**Pressure needed for the target maximum atomic spin moment of MnS (NiAs type)**

Using WC in SIESTA 5.4.2, we search for the pressure at which the maximum atomic spin moment of MnS (NiAs type) equals 3.694 μB within 0.050 μB. Structures come from an earlier relaxation with PBE. Only the settings 0, 3, 6 and 9 GPa are available for runs.

Run 1 at 0 GPa gives 3.931 μB.

Result of the first run: too high, at the end of the range of settings. The search therefore continues on the one remaining side, with 3 GPa, which gives 3.720 μB. The result meets the target of 3.694 μB within tolerance, and the search is complete.